We set out to find which biaxial strain in the (0001) plane gives Te (P3_121) a mean nearest-neighbour distance of 2.921 Å, within 0.001 Å, by calculating with PBE+D3(BJ) in VASP. Only certain settings are open to the calculations here, namely -2, -1, 0, +1 and +2 %.

At 0 %, the starting point, the result is 2.917 Å.

That is too low, and a single run does not show which way to go, so a second is made at +1 %. It gives 2.912 Å.

If the last two results are joined by a straight line, the target lies at about −0.8 %. The nearest setting available, −1 %, gives 2.921 Å.

The result is within the tolerance, so the search finishes after three runs.